Sought is the one among 15 crystals that contain sodium whose elastic constant C11 equals 181.3 GPa within 8.0 GPa. Each candidate is calculated in turn with PET-OMAD-S using UPET 0.3.1.

For each candidate, earlier calculations provide the mean nearest-neighbour distance:

```json
[
  {"candidate": "Cs2NaInI6", "structure": "P4/mmm", "mean nearest-neighbour distance (Å)": 3.12},
  {"candidate": "NaBSe2", "structure": "P3m1", "mean nearest-neighbour distance (Å)": 2.18},
  {"candidate": "Na2Ca3Te4", "structure": "P-43m", "mean nearest-neighbour distance (Å)": 3.05},
  {"candidate": "Na2TiWO6", "structure": "R3", "mean nearest-neighbour distance (Å)": 1.96},
  {"candidate": "Na2Te", "structure": "antifluorite", "mean nearest-neighbour distance (Å)": 3.14},
  {"candidate": "NaLiS", "structure": "P4/nmm", "mean nearest-neighbour distance (Å)": 2.56},
  {"candidate": "Cs2NaScF6", "structure": "Fm-3m", "mean nearest-neighbour distance (Å)": 2.28},
  {"candidate": "Na2WSnO6", "structure": "R-3", "mean nearest-neighbour distance (Å)": 2.02},
  {"candidate": "NaAlS2", "structure": "I-42d", "mean nearest-neighbour distance (Å)": 2.39},
  {"candidate": "NaMoSO", "structure": "R3m", "mean nearest-neighbour distance (Å)": 2.26},
  {"candidate": "Na4MgAg", "structure": "I422", "mean nearest-neighbour distance (Å)": 3.11},
  {"candidate": "NaBiS2", "structure": "R-3m", "mean nearest-neighbour distance (Å)": 2.84},
  {"candidate": "NaPt4Sb2", "structure": "R-3m", "mean nearest-neighbour distance (Å)": 2.70},
  {"candidate": "NaScPd2", "structure": "P4/mmm", "mean nearest-neighbour distance (Å)": 2.81},
  {"candidate": "Na2CuCl3", "structure": "P-3m1", "mean nearest-neighbour distance (Å)": 2.65}
]
```

Since earlier results for crystals that contain sodium show a lower elastic constant C11 mostly where the mean nearest-neighbour distance is larger, the candidates are chosen with this in mind.

For Na4MgAg, the first candidate, the result is 17.0 GPa.

With the value below the target, NaMoSO is tried next for its smaller mean nearest-neighbour distance of 2.26 Å. The result is 182.0 GPa.

That is close enough to 181.3 GPa, so the search stops after two runs.